Using PET-OMAD-S in UPET, we search for the biaxial strain in the (001) plane that gives KIr4O8 (I4/m) a mean nearest-neighbour distance of 2.0408 Å, within 0.0010 Å. The choice is limited to -3, -2, -1 and 0 %, because runs were possible only at these settings.

A first run at 0 % results in 2.0495 Å. Up to this point the value was too high. It is known that stretching a crystal usually moves its atoms apart, so the search moved to -1 % and obtained 2.0411 Å. The difference from the target is within the tolerance, and the search was complete after two runs.